# Search for a chosen bulk modulus among crystals that contain strontium

Calculations with GAM in VASP search 9 crystals that contain strontium for a bulk modulus of 71 GPa, within 1 GPa. One candidate is calculated at a time.

The following table shows the formation energy for each candidate, taken from earlier calculations.

| candidate | structure | formation energy (eV/atom) |
|---|---|---|
| SrRhAs | P6_3/mmc | -0.47 |
| SrB2C2 | I4/mcm | -0.02 |
| SrCa2Te3 | P-3m1 | -1.28 |
| SrCa2S3 | P-3m1 | -1.82 |
| SrCa2SbN | P4/mmm | -0.56 |
| SrIrAs | P6_3/mmc | -0.33 |
| SrCa2Se3 | P-3m1 | -1.64 |
| SrCa2AsN | P4/mmm | -0.53 |
| Sr2Au2AsP | P-6m2 | -0.55 |

Among crystals that contain strontium, a higher formation energy mostly goes with a higher bulk modulus, according to earlier results. The search made use of this. The search starts with SrCa2S3. The result is 52 GPa. The result is too low. The next crystal, SrCa2Te3, has a higher formation energy of -1.28 eV/atom. It yields 31 GPa. Contrary to the rule of thumb, SrCa2Te3 gives a result further from the target. The formation energy does not account for everything. The search continues. Because the value is below the target, we look for a higher formation energy and take SrRhAs (-0.47 eV/atom). Its result is 61 GPa. By a linear estimate, the target lies at a formation energy of about -0.20 eV/atom. The nearest candidate left is SrIrAs (-0.33 eV/atom). It gives 71 GPa. The crystal meets the condition. The search took four runs.